Worked example: finding the biaxial strain in the (0001) plane at which ZnS (P6_3mc) reaches a chosen density

In this exercise we ask at which biaxial strain in the (0001) plane the density of ZnS (P6_3mc) reaches 4.17 g/cm³, within 0.01 g/cm³. We answer it with PET-MAD-S 1.6 calculations in UPET. For this exercise, a calculation can be done at -1.6, -0.8, 0, +0.8 and +1.6 %, but not in between or beyond these values.

We start at +0.8 %. The result is 4.08 g/cm³. The value so far is too low. Since stretching a crystal usually lowers its density, the next setting should be -0.8 %. It gives 4.17 g/cm³. The result falls within the tolerance, so the search is finished after two runs.